In this exercise we ask at which biaxial strain in the (0001) plane the density of NbMoN2 (P-3m1) reaches 8.371 g/cm³, within 0.020 g/cm³. We answer it with PET-OMat-S calculations in UPET. The available settings are limited to -0.8, 0, +0.8 and +1.6 %.

The first run, at +1.6 %, gives 8.340 g/cm³. With the result too low, we use a piece of physics: stretching a crystal usually lowers its density. That puts the next setting at 0 %, and the calculation gives 8.523 g/cm³. The results at 0 % and +1.6 % lie on either side of the target. A run at +0.8 %, between them, gives 8.428 g/cm³. Neither +0.8 % nor +1.6 % gives a result within the tolerance, although the target of 8.371 g/cm³ lies between them and they are neighbouring settings. The nearer one is +1.6 %, at 8.340 g/cm³. If we join the two results with a straight line, the target is reached at about +1.32 %.